For Na3As (Fm-3m), the mean nearest-neighbour distance depends on strain along [110] under uniaxial stress. The aim is a value of 3.057 Å, within 0.001 Å. The calculations are done with PBEsol in VASP. The settings at which a calculation may be performed are restricted to -1.5, -1, -0.5 and 0 %.

Start at 0 %. The result is 3.063 Å. So far the result was too high. It is known that stretching a crystal usually moves its atoms apart. That pointed to −0.5 % as the next setting. The run gave 3.058 Å. This is within the tolerance. The search ends here.